Tuning the band gap of BaHf2PbO6 (P4/mmm) through the biaxial strain in the (110) plane

I wanted to find the biaxial strain in the (110) plane at which BaHf2PbO6 (P4/mmm) has a band gap of 3.38 eV (tolerance 0.01 eV), so I ran SIESTA with PBE at several settings. All structures had been relaxed with PBEsol first, and I used them as they were. Runs are possible only at 0, +0.75, +1.5 and +2.25 %.

Starting at +2.25 %, I got a value of 3.22 eV. The value from my first run was too low, and that run had used the last setting available in that direction. That left one side only, so I tried +0.75 % and got 3.38 eV. This is close enough to 3.38 eV, and the search ended with that run.